Searching among sheets that contain lead for a target energy above the bulk

We screen 9 sheets that contain lead for an energy above the bulk of 0.19 J/m², allowing 0.01 J/m², with sequential rev-vdW-DF2 calculations in Quantum ESPRESSO.

The following table collects the mean nearest-neighbour distance of each candidate as obtained in earlier calculations.

```
candidate,form,mean nearest-neighbour distance (Å)
SnPb3O4,2 layers,2.2789
SnPbI6,single layer,2.9509
TiPbTe3,2 layers,2.8762
PbIBr,2 layers,3.1247
PbBr2,3 layers,3.0576
PbPTe3,single layer,2.6104
SiPbSbAs,single layer,2.5323
PbSe,single layer,2.8177
GeSnPb2S4,single layer,2.5924
```

The choice of candidates follows a trend seen in earlier results for sheets that contain lead. In these, a larger mean nearest-neighbour distance usually comes with a lower energy above the bulk.

The search begins with PbPTe3, which yields 0.25 J/m².

Since the result is too high, the next candidate has a larger mean nearest-neighbour distance. TiPbTe3 (2.8762 Å) gives 0.37 J/m².

Against expectation, the result for TiPbTe3 is further from the target, so the mean nearest-neighbour distance gives only partial guidance. We keep searching. To bring the value down, we move to PbIBr, which has a larger mean nearest-neighbour distance (3.1247 Å). Its result is 0.19 J/m².

This makes it the crystal sought, and the search stops here.